## Screening crystals that contain tin for a specified band gap

Out of 13 crystals that contain tin, I looked for one with a band gap of 3.98 eV, within 0.10 eV. Each candidate was calculated in turn using PBE in GPAW. The geometries come from an earlier relaxation with PBEsol.

Below is a table of the candidates with their mean atomic mass, which is already known.

| candidate | structure | mean atomic mass (u) |
|---|---|---|
| CoAuSn8 | C222 | 120.6 |
| Zr2TiSnS8 | C2/m | 50.5 |
| NiCuAgSn | Pmm2 | 87.2 |
| PtSn3Se2S6 | R-3m | 75.1 |
| Si10Ge5Sn | P1 | 47.7 |
| BeSnO2 | I-42d | 39.9 |
| Ge2SnO6 | C222 | 40.0 |
| CuAg2Sn | Pmn2_1 | 99.5 |
| SrSnO2 | P2_1/c | 59.6 |
| Mg3CdSiSnO8 | R3m | 32.9 |
| Si3SnO8 | P-4 | 27.6 |
| Ge3Sn2C3 | P3m1 | 61.4 |
| Si6Sn5 | C2/c | 69.3 |

For crystals that contain tin, earlier results suggest that a higher mean atomic mass usually goes with a smaller band gap. This trend helped to decide which candidate to try next.

1. For the first candidate, Si6Sn5, the band gap is 0.00 eV.
2. Since the result is too low, I moved to Si3SnO8, whose mean atomic mass is lower at 27.6 u, and this gives 3.93 eV.

This is within the tolerance, so this crystal is the one that was being looked for.